We want the biaxial strain in its plane at which NbWS4 (single layer) has a film height of 3.064 Å. A tolerance of 0.005 Å is allowed. The runs use GFN1-xTB in tblite 0.8.0. The setting is limited to a fixed set. It can take 0, +1, +2 and +4 %, and nothing in between.

At 0 %, the first run gives 3.174 Å. The first run used the setting at one end of the range, and its value came out too high. Only settings on one side remain, so +2 % is next. It gives 3.122 Å.

From the last two runs, a linear estimate gives about +4.2 %. The closest setting we can use is +4 %. This gives 3.066 Å. This is within the tolerance. The search ends after three runs.